Which of 15 crystals that contain aluminium has a band gap of 3.7 eV within 0.2 eV? Band gap is calculated one candidate at a time with PBEsol in GPAW. Prior structure relaxation: PBE. Candidates and their known mean atomic mass:

| candidate | structure | mean atomic mass (u) |
|---|---|---|
| Al2GaAs2P | Imm2 | 50.8 |
| AlCu | NiAs type | 45.3 |
| Sc3AlO6 | R3 | 25.8 |
| Al2GaP3 | P3m1 | 36.1 |
| Cs3NbAl2Ge3 | P-62m | 84.8 |
| Al6Ni2PtRh2Ir | I4mm | 72.7 |
| La2YAl3O9 | Cmmm | 39.4 |
| Ca2NbAlS6 | R3 | 39.2 |
| TiTaAl9Ni | Fmm2 | 44.2 |
| AlIn5As4P2 | Cm | 80.2 |
| AlBi3O6 | R3 | 75.0 |
| Al8Ni2PtRu | C2 | 52.4 |
| Al3GaO6 | R32 | 24.7 |
| ZnAl2O4 | spinel | 26.2 |
| Al5InWO12 | P1 | 32.9 |

In earlier results for crystals that contain aluminium, mean atomic masses and band gaps mostly move in opposite directions: a higher mean atomic mass usually means a smaller band gap. This guides the choice. For Al2GaP3, the first candidate, band gap is 1.5 eV. Below the target, so a lower mean atomic mass is tried next. Al3GaO6, at 24.7 u, gives 4.6 eV. A straight line through the last two results gives a mean atomic mass of about 28.0 u. The nearest candidate left, ZnAl2O4 with 26.2 u, gives 3.7 eV. Match found after three runs: this crystal meets 3.7 eV within tolerance.